## Which biaxial strain in its plane gives Sb2Te2Se (single layer) the wanted band gap

Target: a band gap of 0.66 eV ± 0.01 eV for Sb2Te2Se (single layer), by adjusting the biaxial strain in its plane. Calculations: PBE, FLEUR MaX-R8.1. All calculations start from structures relaxed with PBEsol. Settings available for runs: 0, +0.75, +1.5 and +2.25 %. Intermediate values are not covered.

We start at 0 % and obtain 0.87 eV. +0.75 % is tried next and gives 0.80 eV. It was the only direction left, because the first run used an extreme setting and its value was too high. The last two runs, joined by a straight line, point to about +2.25 %. The closest setting we can use is +2.25 %, giving 0.66 eV. This matches the target of 0.66 eV within tolerance. The search stops after three runs.